CuPt (R-3m): adjusting pressure to reach a set lattice parameter a

Task: find the pressure at which the lattice parameter a of CuPt (R-3m) reaches 2.70 Å, within 0.01 Å. Calculations with PBE in SIESTA answer this. The available settings are 0, 5, 10, 15 and 20 GPa, and nothing in between can be run.

A first calculation at 0 GPa returns 2.74 Å.

Current value: too high. It is known that pressure usually shortens the lattice parameters. Accordingly, 10 GPa comes next and gives 2.70 Å.

Here the search ends, since the result is within the tolerance.